## Band gap of VReS4 (single layer) against strain along a shortest lattice vector under uniaxial stress, aiming for a target value

We want the strain along a shortest lattice vector under uniaxial stress that brings the band gap of VReS4 (single layer) to 1.43 eV, give or take 0.02 eV. Calculations with HSE06, run in Quantum ESPRESSO 7.5, are used to find it. The crystal structures had been relaxed beforehand with PBE. For reference, the available settings are 0, +1.5, +3 and +4.5 %, and no others.

Starting at 0 %, the result is 1.70 eV. Value too high on the first run, at the limit of the range. With only one side left to try, +3 % is the obvious next step. It returns 1.43 eV. That is near enough to 1.43 eV. Search finished after two runs.